# Picking a crystal by band gap among crystals that contain gallium

Among 11 crystals that contain gallium, I looked for one with a band gap of 1.6 eV, give or take 0.2 eV. Each candidate was calculated separately with r2SCAN+D3(BJ) in GPAW 26.7.0. The structures themselves come from an earlier relaxation with PBE, not with the method used here. These are the candidates, along with their mean atomic mass, which is already known:

| candidate | structure | mean atomic mass (u) |
|---|---|---|
| Ga5InN6 | Cm | 45.6 |
| AlGa | Aem2 | 48.4 |
| AlGa2SbP2 | I-4m2 | 58.4 |
| K4LiGaF8 | C2/m | 27.5 |
| GaInN2 | Pmn2_1 | 53.1 |
| GaPO4 | P3_121 | 27.4 |
| AlGa2As3 | P6_3mc | 65.2 |
| GaSbAsN | Pmm2 | 70.1 |
| GaInAsN | Pmm2 | 68.4 |
| GaSbP2 | P-4m2 | 63.4 |
| AlGaAsP | I2_12_12_1 | 50.7 |

For crystals that contain gallium, earlier results suggest that those with a higher mean atomic mass mostly have a smaller band gap. That helps narrow down which candidate to try.

Starting with K4LiGaF8, the calculated band gap is 5.4 eV.

Too high. Moving to a higher mean atomic mass, the next candidate is AlGa2SbP2 (58.4 u), which gives 0.8 eV.

A straight line through the last two results puts the target at a mean atomic mass of about 53.0 u. Of the candidates left, GaInN2 is closest (53.1 u), and it gives 0.7 eV.

GaInN2 went in the opposite direction to what the mean atomic mass suggested, so the mean atomic mass is only a rough guide. Since the result is below the target, I picked a crystal with a lower mean atomic mass, AlGa with 48.4 u, and got 0.0 eV.

AlGa went in the opposite direction to what the mean atomic mass suggested, so the mean atomic mass is only a rough guide. Since the result is below the target, I picked a crystal with a lower mean atomic mass, Ga5InN6 with 45.6 u, and got 1.5 eV.

This crystal fits 1.6 eV, which means the search is over after five runs.